**The biaxial strain in the (100) plane at which Al5GaP6 (Cm) reaches a target band gap**

At which biaxial strain in the (100) plane does the band gap of Al5GaP6 (Cm) come to 2.68 eV? We accept results within 0.03 eV. The calculations use GLLB-SC in GPAW. The structures used here come from an earlier relaxation with PBEsol. The runs are limited to 0, +1, +2 and +3 %.

The first result, at 0 %, is 2.74 eV. The search started at one end of the range, and the result was too high. That leaves only the settings on one side. I chose +1 % for the next run. The result was 2.59 eV. Between 0 % and +1 % there is no other setting. The target of 2.68 eV lies between their results, but neither is within the tolerance. The closest is 0 %, with 2.74 eV. A linear estimate gives about +0.4 %.